From a set of 11 films with (001) faces that contain nickel, a crystal with a density of states near the Fermi level of 0.82 states/eV per atom, allowing a deviation of 0.03 states/eV per atom, is to be found. Each candidate is calculated individually in the unnamed code at the PBEsol level. Below, each candidate is listed with its mean nearest-neighbour distance from earlier calculations.

\begin{tabular}{lrrr}
\hline
candidate & crystal structure & film & mean nearest-neighbour distance (Å) \\
\hline
FeNi(001) & Pmma & 17.2 Å & 2.444 \\
Ni3Sn4(001) & C2/m & 10.0 Å & 2.536 \\
Y4CrNi3(001) & – & 11 Å, Cr at the surface & 2.657 \\
CoNiRu(001) & P2\_1/m & 12.3 Å & 2.472 \\
CoNiSiGe(001) & P2\_1/m & 11.7 Å & 2.269 \\
Ni4Cu2Pt3(001) & – & 12 Å, Cu at the surface & 2.532 \\
FeCo2Ni2Pt(001) & – & 10 Å, Fe at the surface & 2.477 \\
FeNi2Cu(001) & – & 9 Å, Cu at the surface & 2.447 \\
Co2NiRuSi4(001) & – & 9 Å, Ni at the surface & 2.304 \\
NiGe(001) & – & 12 Å, Ge at the surface & 2.329 \\
NiSi(001) & – & 11 Å, Ni at the surface & 2.258 \\
\hline
\end{tabular}

The choice of candidates is guided by earlier results for films with (001) faces that contain nickel, in which a larger mean nearest-neighbour distance mostly goes with a higher density of states near the Fermi level.

The search starts with Ni4Cu2Pt3(001), which gives 1.30 states/eV per atom. A smaller mean nearest-neighbour distance is sought in the next candidate because the last result lies above the target. This leads to NiGe(001), with 2.329 Å, which gives 0.46 states/eV per atom. From the last two results, a linear estimate points to a mean nearest-neighbour distance of roughly 2.416 Å. Among those left, FeNi(001) is closest with 2.444 Å. It returns 0.83 states/eV per atom. The target is met by FeNi(001), with a value of 0.83 states/eV per atom. The search required three runs.